### Crystals that contain zirconium: screening by shear modulus

The aim is to find, among 16 crystals that contain zirconium, one with a shear modulus of 17.7 GPa (tolerance 4.0 GPa). Candidates are calculated one by one using SevenNet-0 in SevenNet 0.13.0.

Earlier calculations give the following values of volume per atom for the candidates:

| candidate | volume per atom (Å³) |
|---|---|
| ZrHfGe2O6 (P4/mmm) | 13.919 |
| Zr2CO (Fd-3m) | 12.695 |
| Sr2ZrSnO6 (P4mm) | 14.409 |
| ZrHfTiNi3Sn3 (Cm) | 18.720 |
| ZrHfSn2O8 (P-1) | 12.850 |
| Zr2VCN2 (P-3m1) | 11.438 |
| ScZrC2 (R-3m) | 13.197 |
| ZrCo2 (cubic Laves) | 13.846 |
| Zr4Hf2P5C (P3m1) | 17.394 |
| Zr2Hf2SiGe3O16 (P-4m2) | 11.822 |
| Zr4CN (P2/c) | 17.242 |
| ZrHfTi6N8 (Amm2) | 10.282 |
| Zr4C3O (R-3m) | 12.930 |
| Zr6ZnPd (Pm-3) | 20.783 |
| Zr4Cu4HgGe (Cmmm) | 17.337 |
| ZrHf2TiSi4 (Pm) | 16.839 |

Earlier results for crystals that contain zirconium show that those with a larger volume per atom mostly have a lower shear modulus, and this guided the choice of candidates.

1. A first calculation for Zr4CN returns 49.1 GPa.
2. As the result exceeds the target, the next candidate has a larger volume per atom. ZrHfTiNi3Sn3 (18.720 Å³) yields 33.0 GPa.
3. On a linear estimate the target corresponds to a volume per atom of about 20.125 Å³. Among those left, Zr6ZnPd lies closest with 20.783 Å³. Its result is 16.1 GPa.

That matches 17.7 GPa closely enough, so the search stops after three runs.